**BaSrTi2O6 (Fm-3m): finding the strain along [111] under uniaxial stress that gives the wanted volume per atom**

The volume per atom of BaSrTi2O6 (Fm-3m) should come to 12.260 Å³ (tolerance 0.010 Å³). The strain along [111] under uniaxial stress is varied, and each setting is calculated with PBEsol in GPAW 26.7.0. Calculations are limited to -4.5, -3, -1.5 and 0 %.

The first setting tried is -3 %, which gives 12.061 Å³. Stretching a crystal usually gives it more volume. With the value too low, that points to -1.5 % as the next setting. Result: 12.157 Å³. On a linear estimate the target lies at about +0.1 %. The closest setting that can be run is 0 %: 12.255 Å³. This meets the target of 12.260 Å³. Search ends.